Finding a crystal with the wanted formation energy among crystals of space group P-3m1

Among 11 crystals of space group P-3m1, we look for one with a formation energy of -2.71 eV/atom, to within 0.05 eV/atom. Each candidate is calculated in turn, with PBE+D3(BJ) in VASP.

Here is the volume per atom for each candidate, taken from earlier calculations.

| candidate | volume per atom (Å³) |
|---|---|
| Hf3Nb2Te10 | 26.8 |
| MgB2I8 | 39.0 |
| TaAsCl | 18.8 |
| SiSn3S8 | 21.3 |
| HfZnAl2O6 | 11.3 |
| TiSn3S8 | 21.5 |
| Bi2Te | 33.5 |
| TiSn3Se8 | 24.4 |
| TiSn3Te8 | 29.1 |
| Pt2SnTe6 | 26.0 |
| HfSb2H2O6 | 15.3 |

We can use a trend from earlier results. For crystals of space group P-3m1, the formation energy is mostly higher where the volume per atom is larger.

1. Our first calculation, for SiSn3S8, gives -0.52 eV/atom.
2. Above the target, so we choose HfSb2H2O6, whose volume per atom of 15.3 Å³ is smaller, and obtain -1.42 eV/atom.
3. That is too high, so next we take a crystal with a smaller volume per atom: HfZnAl2O6, whose volume per atom is 11.3 Å³. It gives -2.69 eV/atom.

Close enough to -2.71 eV/atom. This crystal is the one we were after.